Matching a required band gap among crystals that contain oxygen

Among 12 crystals that contain oxygen, one with a band gap of 5.821 eV, within 0.200 eV, is sought. Calculations use B1WC in VASP, one candidate per run.

The candidates and their mean nearest-neighbour distances, from earlier calculations:

```
candidate,mean nearest-neighbour distance (Å)
BaSnO3 (cubic perovskite),2.2201
ZnCdO2 (Cm),2.0150
BaTiO3 (R-3),2.0385
Ba2TaAlO6 (Fm-3m),2.1291
ZnO (wurtzite),1.9641
ZnSnO3 (R3c),1.9978
Sr6Si2SO (C2/m),2.6911
AlGaO3 (R3c),1.8715
CdO (wurtzite),2.1816
Sr3SiO (Imma),2.6443
AlAgO2 (R-3m),1.9523
Ba2TaGaO6 (Fm-3m),2.1581
```

Among crystals that contain oxygen, a larger mean nearest-neighbour distance has mostly gone with a smaller band gap in earlier results. The search uses this to choose candidates.

The search starts with Sr3SiO: band gap is 0.725 eV.

The result is below target. Next is AlAgO2, with a smaller mean nearest-neighbour distance of 1.9523 Å, giving 2.883 eV.

AlGaO3 follows, chosen for its smaller mean nearest-neighbour distance of 1.8715 Å. Result: 5.734 eV.

The result lies within the tolerance, so the search stops at this crystal.